Finding the right biaxial strain in the (111) plane for a chosen volume per atom in Au (fcc)

The aim is to find the biaxial strain in the (111) plane that gives Au (fcc) a volume per atom of 17.00 Å³, within 0.02 Å³. This is worked out with a series of calculations using LDA in SIESTA 5.4.2. Only -1.5, -0.75, 0, +0.75 and +1.5 % are available as settings for the runs.

The first run, at −0.75 %, gives 16.74 Å³.
With the current value too low, we can use a simple physical fact. Stretching a crystal usually gives it more volume. Following this, the search moves to +0.75 % and obtains 16.90 Å³.
On a straight line through the last two points, the target sits at about +1.69 %. The closest setting available is +1.5 %, with a result of 17.01 Å³.
With this result inside the tolerance, the search is complete after three runs.